Among 11 crystals that contain magnesium, one is sought whose minimum direct gap equals 3.4 eV within 0.1 eV. Each candidate is calculated in turn with PBEsol in GPAW. The following table gives the known mean atomic mass of every candidate.

```
candidate     structure  mean atomic mass (u)
MgCl2          P6_3/mmc                  31.7
Mg4ZrSnO8         F-43m                  31.1
Mg2SiGeN4          P2_1                  25.7
MgTiO3             C2/m                  24.0
MgCdTe2             R3m                  98.0
MgZnAsI            P3m1                  72.9
MgCd3Te2Se2        P3m1                  96.8
MgCdHgS3           P3m1                  72.2
MgSnSbP      I2_12_12_1                  73.9
SrMgF4             R-3m                  31.3
Mg3H3N            Pm-3m                  12.8
```

For crystals that contain magnesium, earlier results show a general trend: where the mean atomic mass is higher, the minimum direct gap is mostly smaller. This trend guides the choice. The first candidate is MgCdHgS3, whose minimum direct gap comes out as 0.7 eV. Since the result is below the target, a crystal with a lower mean atomic mass is chosen next. This is Mg4ZrSnO8, whose mean atomic mass is 31.1 u, and its result is 2.6 eV. The last two results, joined by a straight line, indicate a mean atomic mass of about 13.8 u. The next candidate is therefore Mg3H3N, whose mean atomic mass of 12.8 u is closest, and the calculation gives 3.4 eV. This crystal meets the target of 3.4 eV within the tolerance, and the search ends after three runs.